## Volume per atom of Co5Ni3SiGe3 (P3m1) as a function of pressure

For Co5Ni3SiGe3 (P3m1), the volume per atom depends on the pressure. Using PET-OMat-S in UPET, we search for the pressure that gives 11.27 Å³, within 0.03 Å³. Consider only 0, 4, 8 and 12 GPa, since runs at any other setting are not possible here.

At 12 GPa, the calculation yields 10.85 Å³. The value so far is too low. Since pressure lowers the volume per atom, the next setting is 8 GPa. It gives 11.04 Å³.

From the last two runs, a linear estimate gives 3.2 GPa. The run at the nearest setting, 4 GPa, yields 11.25 Å³. The result is within the tolerance of the target value, so no further run is needed. The search took three runs.